To find where the density of LiAgS (half-Heusler) comes to 2.99 g/cm³, within 0.10 g/cm³, we vary the share of Ag replaced by Na and calculate each setting with PBE in GPAW. Each candidate setting must come from this list: 0, 25, 50, 75 and 100 %.

The search opens at 75 % with a result of 2.37 g/cm³.
We are below the target but cannot yet tell which way to move, so the next run uses 25 % and returns 3.75 g/cm³.
A straight line through the last two runs reaches the target at about 53 %. The nearest available setting is 50 %, and it gives 3.05 g/cm³.
That meets the target of 2.99 g/cm³ within the tolerance, so no further runs are needed.

The table that follows brings the runs together in the order in which we performed them.

```json
[
  {"share replaced (%)": 75, "density (g/cm³)": 2.37},
  {"share replaced (%)": 25, "density (g/cm³)": 3.75},
  {"share replaced (%)": 50, "density (g/cm³)": 3.05}
]
```